**Matching a wanted effective hole mass among crystals that contain nitrogen**

The goal is a crystal with an effective hole mass of 1.43 mₑ, within 0.04 mₑ, from a pool of 13 crystals that contain nitrogen. Calculations with PBE, run in VASP, check the candidates one by one. The table shows the band gap for every candidate, taken from earlier calculations.

```
candidate          band gap (eV)
Sc2Al3InN6 (Amm2)          0.637
Al5In2BN8 (P3m1)           0.912
Al5BN6 (R3)                4.262
Ti2N2O (Cc)                1.453
HfSiGe2N4O2 (P1)           2.867
Y4AlInN6 (Pmmn)            0.949
AlGaInB3P3N3 (P3)          0.500
Al5InN6 (R3)               2.829
Y3Al2InN6 (P3m1)           1.188
ScAlGa2N4 (R3m)            1.265
TaSbN2O (Fmmm)             0.368
Li16Sb2N8O (R-3)           2.413
ScAlGa2In2N6 (Cm)          1.195
```

A pattern from earlier results for crystals that contain nitrogen helps here: those whose band gap is larger mostly have an effective hole mass that is larger.

First up is Li16Sb2N8O, which gives 0.83 mₑ. Since the result is too low, the search turns to HfSiGe2N4O2, whose band gap is larger at 2.867 eV. Its result is 3.84 mₑ. A straight line through the last two results puts the target at a band gap of about 2.503 eV. Of the crystals left, Al5InN6 comes nearest, at 2.829 eV, and gives 0.91 mₑ. Al5InN6 gave the closest result, 0.91 mₑ, but it does not settle the question. The runs so far and the rule guiding the search suggest that the crystal in question would have a band gap from 2.829 eV to 2.867 eV. No untried candidate falls within those bounds, so the search ends here without a hit.